Finding the share of Si replaced by Ge that gives SiO2 (P1) the wanted lattice parameter c

For SiO2 (P1), we search for the share of Si replaced by Ge that gives a lattice parameter c of 7.1479 Å, within 0.0050 Å. Each run uses MACE-MPA-0 in MACE. The workflow accepts only 0, 25, 50, 75 and 100 % as settings, so the answer has to come from this list.

At 50 %, the first calculation yields 7.2730 Å. The value is too high. With only one run we cannot tell the direction, so a second run at 75 % follows and gives 7.5123 Å.

The last step moves the result in the wrong direction. We turn back to 25 % and get 7.1615 Å. Since the last step helps but is too small, we go on to 0 % and obtain 7.1492 Å. With this result inside the tolerance, the search is complete.